Here we search for the share of La replaced by Y that brings the Grüneisen parameter of La (fcc) to 0.682, to within 0.040. Each trial is a calculation with PBEsol in Quantum ESPRESSO. Only 0, 25, 50, 75 and 100 % are available as settings for the runs, and any answer must be chosen from among them.

The first run is made at 100 % and gives a value of 0.945. Since the first run sat at the edge of the available settings and its value was too high, all remaining candidates lie on one side. Of these, 75 % comes next, and it gives 0.796. From a linear estimate based on the latest two runs, the target should be reached at about 56 %. We choose 50 % as the nearest setting and obtain 0.702. That result is close enough to the target, 0.682, and the search ends after three runs.